Which of 10 crystals of space group C2 that contain germanium has a mean nearest-neighbour distance of 2.57 Å within 0.03 Å? To answer this, the mean nearest-neighbour distance was calculated candidate by candidate using PET-MAD-S 1.6+D3(BJ) in UPET. Each candidate is listed below with its mean atomic mass, which was available before the search.

```
candidate	mean atomic mass (u)
Zn2GePbAs4	88.78
Si3Ge3N8	29.59
GeSnTe2S2	85.11
Cd2CuAg3Ge2Te8	111.13
Hf3Ge3N8	61.82
Zn4Ge2SnPbAs8	83.25
HfSi2Ge3N8	40.33
W2MoSi3Ge3	85.09
Hf2SiGe3N8	51.07
W2MoSiGe5	94.98
```

Within crystals of space group C2 that contain germanium, earlier results link a higher mean atomic mass to a larger mean nearest-neighbour distance in most cases. The candidates were chosen on this basis. For HfSi2Ge3N8, the first candidate, the calculated mean nearest-neighbour distance is 1.77 Å. The value lies below the target. W2MoSiGe5, whose mean atomic mass is higher at 94.98 u, was calculated next and gives 2.60 Å. The result matches the target of 2.57 Å within the tolerance, so this is the crystal sought.